### Looking through indium-doped crystals for a given change in volume per atom

We're looking among 17 indium-doped crystals for one with a change in volume per atom of −0.840 %, give or take 0.200 %. Each candidate is calculated with PET-OMat-S in UPET, one after the other.

So before starting, here is the distance to the site's neighbours of each candidate, as found in earlier calculations.

| candidate | crystal structure | defect | mean distance to neighbours (Å) |
|---|---|---|---|
| Si3Ge3N8 | P-6 | In-doped, cell of 28 atoms | 2.05 |
| SiGe | zinc blende | In-doped, cell of 54 atoms | 2.58 |
| ZnCdHgS3 | P3m1 | In-doped, +2% biaxial strain in the (0001) plane, cell of 24 atoms | 2.58 |
| TiSiC2 | R3m | In-doped, cell of 28 atoms | 2.26 |
| Al2AsP | P3m1 | In-doped, cell of 36 atoms | 2.59 |
| Sr2NCl | R-3m | In-doped, cell of 28 atoms | 2.30 |
| SnPb3Se4 | R-3m | In-doped, cell of 32 atoms | 3.04 |
| Si5GeSn2 | Pm | In-doped, cell of 32 atoms | 2.63 |
| MgZn2Te3 | Imm2 | In-doped, cell of 30 atoms | 2.87 |
| HgSiN2 | R3m | In-doped, cell of 28 atoms | 2.06 |
| TiSiO4 | F-43m | In-doped, cell of 24 atoms | 1.99 |
| MgSiN2 | R-3m | In-doped, cell of 28 atoms | 2.23 |
| SnSiO4 | P-42_1m | In-doped, cell of 24 atoms | 2.13 |
| SiGe3 | P3m1 | In-doped, cell of 36 atoms | 2.60 |
| LiPd3 | Cu3Au type | In-doped, cell of 32 atoms | 2.81 |
| MgHfN2 | I-42d | In-doped, cell of 32 atoms | 2.18 |
| Sn3Pb3Se5S | P3m1 | In-doped, cell of 48 atoms | 3.04 |

The choice is guided by earlier results for indium-doped crystals, in which a larger distance to the site's neighbours mostly came with a smaller change in volume per atom.

Let's begin with In-doped HgSiN2. Its change in volume per atom is 3.374 %.

Too high. We go to a larger distance to the site's neighbours and take In-doped SnPb3Se4, whose distance to the site's neighbours is 3.04 Å. That gives −0.876 %.

That is within the tolerance, so this crystal is the one we were looking for, found after two runs.